Setting the band gap of NaZrTiBiO6 (Cm) by biaxial strain in the (010) plane

Using VASP at the HSE06 level, we searched for the biaxial strain in the (010) plane giving NaZrTiBiO6 (Cm) a band gap of 4.23 eV, within 0.01 eV. The geometries used here come from an earlier relaxation with PBE. We can carry out calculations at 0, +0.8, +1.6 and +2.4 %, and at no other settings.

A first calculation at +1.6 % yields 4.28 eV.

Too high, but a single run gives no direction, so we added a run at +2.4 %. It gives 4.23 eV. That is within the tolerance of the target, so the search stops here.